Goal: the strain along [111] under uniaxial stress at which ZnTe (zinc blende) has a density of 5.789 g/cm³, within 0.004 g/cm³. Calculations with LDA in SIESTA. Settings other than -1.6, -0.8, 0, +0.8 and +1.6 % cannot be run.

The first setting, 0 %, gives 5.776 g/cm³.
Value too low. Because stretching a crystal usually lowers its density, the search moves to −0.8 %. Result: 5.798 g/cm³.
The search ends with no setting in tolerance. The results for the neighbouring settings −0.8 % and 0 % bracket the target of 5.789 g/cm³. −0.8 % comes closest, at 5.798 g/cm³. Interpolating linearly between them gives about −0.47 %.